The task was to identify which of 12 crystals of space group P3m1 has a maximum zone-centre phonon frequency without LO shift of 362 cm⁻¹ within 20 cm⁻¹. The maximum zone-centre phonon frequency without LO shift was computed successively for individual candidates with PBE in CP2K 2026.2. As a starting point, the table below lists the volume per atom of each candidate as obtained in earlier calculations.

| candidate | volume per atom (Å³) |
|---|---|
| Al3SbAs2 | 25.7 |
| HfCdSbN | 25.4 |
| LuYO3 | 13.4 |
| GaIn2As3 | 27.9 |
| Cd2SeS | 28.1 |
| B3BiSbAs | 17.9 |
| ScAlP2 | 23.6 |
| Si5Sn3 | 25.8 |
| Cd3SeS2 | 27.4 |
| InB2PN2 | 11.4 |
| AlInAsP | 25.0 |
| MnZnSO | 16.8 |

Earlier results for crystals of space group P3m1 show that those with a larger volume per atom mostly have a lower maximum zone-centre phonon frequency without LO shift. This trend was used to guide the choice among the candidates.

The search started with ScAlP2, whose maximum zone-centre phonon frequency without LO shift comes out as 384 cm⁻¹. Since the result is too high, AlInAsP, whose volume per atom is larger at 25.0 Å³, was calculated next, giving 362 cm⁻¹. This agrees with the target of 362 cm⁻¹ within the tolerance, so this crystal is the one sought, identified after two runs.